Which biaxial strain in the (001) plane gives ZrHfO4 (P-4m2) a minimum direct gap of 4.34 eV, within 0.03 eV, is determined here by calculations with WC in ABINIT. Structural relaxation preceded these calculations and was done with PBE. Runs could be performed at -1.2, 0, +1.2 and +2.4 % and at no other settings.

To begin with, a run at 0 % gives 4.27 eV. With the result too low and no direction yet known, a second run is made at +1.2 %, giving 4.07 eV. The last step went the wrong way, so the next run is at -1.2 %, on the other side. It gives 4.36 eV. The result falls within the tolerance, which concluded the search.